AlGaIn2O6 (R3): determination of the biaxial strain in the (0001) plane that yields a specified minimum direct gap

The target is a minimum direct gap of 2.00 eV ± 0.01 eV for AlGaIn2O6 (R3). The biaxial strain in the (0001) plane is varied, and each setting is evaluated with PBEsol in Quantum ESPRESSO 7.5. Prior to these calculations, the structures had been relaxed using PBE. Of all conceivable settings, runs are possible only at -3, -2, -1 and 0 %.

The first setting tested was 0 %, giving 1.91 eV. The first run was made at the extreme end of the available settings, and its result was too low. Only settings on one side therefore remain, and −2 % was taken next. It gave 2.07 eV. Joining the last two results by a straight line puts the target at roughly −1.1 %. At −1 %, the nearest available setting, the result was 2.00 eV. This lies within the tolerance, and the search was completed.